# Pressure and the density of Li8HfO6 (R-3)

Calculations with PBEsol in VASP are used to locate the pressure at which the density of Li8HfO6 (R-3) equals 4.51 g/cm³ to within 0.02 g/cm³. Runs are available only at 0, 3, 6, 9 and 12 GPa.

We begin at 0 GPa and obtain 4.18 g/cm³. The current value is too low, and pressure raises the density. This points to 6 GPa as the next setting. It gives 4.40 g/cm³. A straight line through the last two runs reaches the target at about 9.0 GPa. The nearest available setting, 9 GPa, gives 4.51 g/cm³. This meets the target of 4.51 g/cm³ within the allowed deviation. No further runs are needed.

The complete set of runs, in the order they were made, appears in the table below.

| pressure (GPa) | density (g/cm³) |
|---|---|
| 0 | 4.18 |
| 6 | 4.40 |
| 9 | 4.51 |